Finding the strain along [010] under uniaxial stress at which LaTaN2O (Fmmm) reaches a target density

The task is to tune the strain along [010] under uniaxial stress for LaTaN2O (Fmmm) until its density is 9.331 g/cm³, give or take 0.010 g/cm³. Each run is a PBEsol calculation in VASP. The available settings are -2, -1, 0, +1 and +2 %. No other values can be run.

At +1 %, the first run gives 9.301 g/cm³. So far the value is too low. Physics helps here: stretching a crystal usually lowers its density. The next run therefore uses -1 % and gives 9.403 g/cm³. A straight line through the last two runs reaches the target at about +0.4 %. The nearest available setting is 0 %. It gives 9.352 g/cm³. We stop here with no setting found. The results for 0 % and +1 % lie on either side of 9.331 g/cm³, and no setting lies between them. Both miss the tolerance. The closest result is 9.352 g/cm³, from 0 %. The target would be reached at about +0.4 % on a straight line.